A search for a target lattice thermal conductivity at 300 K of CaMg2Sb2 (P-3m1) by adjusting the pressure

Using PBEsol in VASP, we search for the pressure that gives CaMg2Sb2 (P-3m1) a lattice thermal conductivity at 300 K of 6.5 W/(m K), within 0.1 W/(m K). The choice is limited to 0, 1, 2 and 3 GPa, because runs were possible only at these settings.

Starting at 0 GPa gives a value of 4.9 W/(m K).

With the first run at the limit of the range and its value too low, only the settings on the far side were left to try. 2 GPa came next and gave 6.5 W/(m K). This is within the tolerance, so the search ended after two runs.